For RbLuAsI (R3m), the pressure is sought at which the band gap equals 1.63 eV to within 0.02 eV. The runs were made in VASP with PBEsol. The choice of setting is confined to 0, 1, 2 and 4 GPa, as runs cannot be performed anywhere else.

A first run was made at 0 GPa, giving 1.94 eV.

As the value from the first run, made at the edge of the available settings, was too high, only settings on one side are left to be considered. The run with 1 GPa gives 1.86 eV.

The linear estimate based on the last two runs is about 3.9 GPa. Since 4 GPa is the nearest available setting, it was chosen, giving 1.62 eV.

This agrees with the target of 1.63 eV within the tolerance. The search is therefore completed, after three runs.